**A crystal with a target band gap among crystals that contain nitrogen**

To find which of 11 crystals that contain nitrogen reaches a band gap of 1.453 eV (within 0.100 eV), I ran vdW-DF-C09 in SIESTA on one candidate after another. I started from the mean atomic mass, which is known for all candidates:

```
candidate  structure  mean atomic mass (u)
YAl3P2N2          Cm                    32
ZnSiN2           R3m                    30
InBSbN          Pmm2                    65
AlN            P-6m2                    20
Ni4N           Pm-3m                    50
LiH2N           Pccn                     6
Si3N4          Fd-3m                    20
Si3N4         P6_3/m                    20
GaBSbN          Pmm2                    54
NbN        rock salt                    53
SiGe5N8           Pm                    36
```

For crystals that contain nitrogen, earlier results show that those with a higher mean atomic mass mostly have a smaller band gap, so I used that to guide the choice. I started with Ni4N, which gives 0.000 eV. To bring the value up, YAl3P2N2 is chosen for its lower mean atomic mass (32 u). Result: 0.740 eV. The value is too low, so AlN is tried next for its lower mean atomic mass of 20 u. It gives 1.445 eV. This crystal is the one I was searching for.